### Search over thickness of a film with (100) faces for a target mean nearest-neighbour distance of Mg2ZnCdSe4 (I-42m)

The aim was to find the thickness of a film with (100) faces that brings the mean nearest-neighbour distance of Mg2ZnCdSe4 (I-42m) to 2.426 Å, within 0.002 Å. I calculated it with PBEsol in the unnamed plane-wave code. I can only run the calculation at the following settings: 5.9, 8.9, 11.8 and 14.8 Å.

A first calculation at 14.8 Å gives 2.457 Å.

At the extreme setting used first, the result was too high. I therefore turned to the remaining side and ran 11.8 Å, which gives 2.447 Å.

The last step went the right way but not far enough, so I ran 8.9 Å, further on. It gives 2.440 Å.

Since the step went the right way but stopped short, I continued to 5.9 Å, which gives 2.426 Å.

I accepted this value, since it lies within the tolerance, and made no further runs.

All runs are collected in the following table in the order in which they were carried out.

| thickness (Å) | mean nearest-neighbour distance (Å) |
|---|---|
| 14.8 | 2.457 |
| 11.8 | 2.447 |
| 8.9 | 2.440 |
| 5.9 | 2.426 |